### Search among crystals of space group C2 for a target band gap

Which of 8 crystals of space group C2 has a band gap of 3.770 eV, within 0.200 eV? The band gap is calculated for one candidate at a time, with AM05 in Quantum ESPRESSO. Relaxation of the crystal structures had been carried out with PBE in advance. The mean atomic mass of each candidate is already known and is listed below.

```json
[
  {"candidate": "TaNbBi2", "mean atomic mass (u)": 173},
  {"candidate": "Y2TaNbO8", "mean atomic mass (u)": 48},
  {"candidate": "MgHg3Sn2Se8", "mean atomic mass (u)": 107},
  {"candidate": "LaScSi2O7", "mean atomic mass (u)": 32},
  {"candidate": "V3Al3Bi2Sb", "mean atomic mass (u)": 86},
  {"candidate": "Lu2TaNbO8", "mean atomic mass (u)": 63},
  {"candidate": "TaNbP2", "mean atomic mass (u)": 84},
  {"candidate": "LuScSi2O7", "mean atomic mass (u)": 35}
]
```

A trend known from earlier results for crystals of space group C2 was used: a higher mean atomic mass mostly goes with a smaller band gap.

The first candidate is MgHg3Sn2Se8, and its band gap comes out as 0.398 eV.

The last value lies below the target. Moving to a lower mean atomic mass, LaScSi2O7 (32 u) is calculated, and 4.597 eV is obtained.

A straight line through the last two results puts the target at a mean atomic mass of about 47 u. Of the remaining candidates, Y2TaNbO8 comes closest with 48 u, and it gives 3.639 eV.

The target of 3.770 eV is matched within the tolerance by this crystal, and the search was closed after three runs.